**Looking for a crystal with a chosen maximum atomic spin moment among crystals that contain nickel**

In this part I wanted to find out which of 11 crystals that contain nickel has a maximum atomic spin moment of 1.849 μB, within 0.100 μB. I calculated the maximum atomic spin moment for one candidate at a time with PBE in FLEUR. The table below lists the density of states near the Fermi level of each candidate, taken from earlier calculations.

```
candidate  structure  DOS within 0.2 eV of the Fermi level (states/eV per atom)
AlNi6Cu       P4/mmm                                                      1.075
MnFeNi6       P4/mmm                                                      0.712
MnInNiSn       F-43m                                                      0.464
Ni3Pd           Pmmm                                                      1.681
GaNi2Ru      Heusler                                                      1.440
Co3Ni3Cu2       P4mm                                                      1.196
MnGaNiSn       F-43m                                                      0.481
Fe2Ni5Ir      I4/mmm                                                      0.859
Fe2NiPtB2       Fmm2                                                      0.703
FeNi2Ir        P-3m1                                                      1.294
CoNiPt          I4mm                                                      1.150
```

Among crystals that contain nickel, a higher density of states near the Fermi level mostly goes with a smaller maximum atomic spin moment, according to earlier results. This helped me decide which candidate to try.

The first candidate I calculated was MnFeNi6, and its maximum atomic spin moment came out as 3.289 μB. This was too high, so I chose a crystal with a higher density of states near the Fermi level next: Co3Ni3Cu2, whose density of states near the Fermi level is 1.196 states/eV per atom. It gave 1.799 μB. This crystal matches the target of 1.849 μB within the tolerance, which ended my search.